**Selecting from selenium-doped crystals by change in volume per atom**

Which of 12 selenium-doped crystals has a change in volume per atom of 2.6 %, within 0.2 %? We calculated the change in volume per atom with r2SCAN+rVV10 in the unnamed plane-wave code, one candidate at a time.

The table below lists the distance to the site's neighbours of each candidate from earlier calculations.

\begin{tabular}{lrrr}
\hline
candidate & crystal structure & defect & mean distance to neighbours (Å) \\
\hline
In3Sb2As & Imm2 & Se-doped, cell of 30 atoms & 2.774 \\
CaV2O6 & C2/m & Se-doped, cell of 54 atoms & 2.187 \\
WMoTe4 & P-6m2 & Se-doped, cell of 24 atoms & 2.548 \\
Ge3N4 & P6\_3/m & Se-doped, cell of 42 atoms & 1.984 \\
WMo3S8 & P-6m2 & Se-doped, cell of 36 atoms & 2.527 \\
PbI2 & P3m1 & Se-doped, cell of 36 atoms & 2.910 \\
ZnAl2O4 & spinel & Se-doped, cell of 56 atoms & 2.162 \\
Ga7Sb3As4 & R3 & Se-doped, cell of 28 atoms & 2.575 \\
Sn2Sb2Te4S & P-3m1 & Se-doped, cell of 36 atoms & 3.052 \\
LiNbO2 & P6\_3/mmc & Se-doped, cell of 32 atoms & 2.377 \\
WMo3Te8 & P-6m2 & Se-doped, cell of 36 atoms & 2.543 \\
LiCl & Immm & Se-doped, +1.5\% biaxial strain in the (110) plane, cell of 54 atoms & 2.645 \\
\hline
\end{tabular}

The choice of candidates followed a trend from earlier results for selenium-doped crystals. In these, the change in volume per atom mostly falls as the distance to the site's neighbours rises. The first calculation, for Se-doped LiCl, gives 0.0 %. To raise the result, we chose Se-doped LiNbO2, whose distance to the site's neighbours is smaller (2.377 Å). This gives 5.9 %. The linear estimate for the distance to the site's neighbours is 2.527 Å. Among those left, Se-doped WMo3S8 is closest, at 2.527 Å. Its value is 0.6 %. The search ended without a match. From the results so far and the search rule, the wanted crystal should have a distance to the site's neighbours between 2.377 Å and 2.527 Å. None of the untried candidates lies in this range. The closest result was that of Se-doped WMo3S8, with 0.6 %.